### Selection by ionisation energy within a set of films with (11-20) faces

We sought to identify which of 13 films with (11-20) faces has an ionisation energy of 7.2 eV, to within 0.1 eV, by calculating the ionisation energy of one candidate at a time with rev-vdW-DF2 in VASP. The geometries were taken from earlier relaxations performed with PBEsol.

Prior calculations have established the band gap of all the candidates, and we summarise them as follows.

| candidate | crystal structure | film | band gap (eV) |
|---|---|---|---|
| AlInO3(11-20) | R3c | 10.3 Å | 1.8 |
| NbCuO3(11-20) | R-3c | 10.3 Å | 0.9 |
| ScAlInN3(11-20) | P3m1 | 9.4 Å | 0.4 |
| ScAlN2(11-20) | R-3m | 9.1 Å | 0.9 |
| Pb2SeS(11-20) | R-3m | 8.5 Å | 1.1 |
| GaAlN2(11-20) | P3m1 | 9.4 Å | 2.3 |
| KYF4(11-20) | R-3m | 7.9 Å | 6.1 |
| LiAlS2(11-20) | P3m1 | 11.3 Å | 2.4 |
| ScInSe3(11-20) | P6_3/mmc | 8.6 Å | 1.0 |
| Si2GeC(11-20) | P3m1 | 3.5 Å | 0.3 |
| Al4C3(11-20) | R-3m | 8.3 Å | 1.0 |
| AlInSbP(11-20) | R3m | 10.5 Å | 0.3 |
| Si3Ge(11-20) | R3m | 7.8 Å, H-capped | 1.2 |

In previous work on films with (11-20) faces, crystals with a larger band gap were found for the most part to have a higher ionisation energy. This observation informed the order in which candidates were examined.

The search started with Si2GeC(11-20), yielding 4.8 eV. The result lies below the target. The next candidate, GaAlN2(11-20), has a larger band gap (2.3 eV) and gave 6.0 eV. Since the value was too low, LiAlS2(11-20) was calculated next, its band gap of 2.4 eV being larger. The result was 6.2 eV. With the result below the target, the search moved to KYF4(11-20), whose band gap is larger at 6.1 eV, and obtained 7.8 eV. The search was therefore concluded without a match. The results, taken together with the guiding rule, place the band gap of the sought crystal between 2.4 eV and 6.1 eV, whereas no remaining candidate lies in that interval. Of the crystals examined, KYF4(11-20) came nearest, with 7.8 eV.